### Finding the pressure at which BaSe (rock salt) reaches a target minimum direct gap

At what pressure does BaSe (rock salt) reach a minimum direct gap of 3.064 eV, within 0.007 eV? Calculations with G0W0@LDA in ABINIT can answer that, as follows. All structures used here come from an earlier relaxation with PBEsol. Only the following settings can be run: 0, 0.5, 1 and 2 GPa.

A first run at 0 GPa comes out at 3.078 eV. The first run used a setting at one end of the range, and its value came out too high. That leaves only the settings on one side, so the next run uses 0.5 GPa. It gives 3.042 eV. Between the neighbouring settings 0 GPa and 0.5 GPa the result passes through 3.064 eV, but neither run lands within tolerance, so no setting qualifies. The nearest is 0 GPa, giving 3.078 eV. A linear estimate between the two places the target near 0.19 GPa.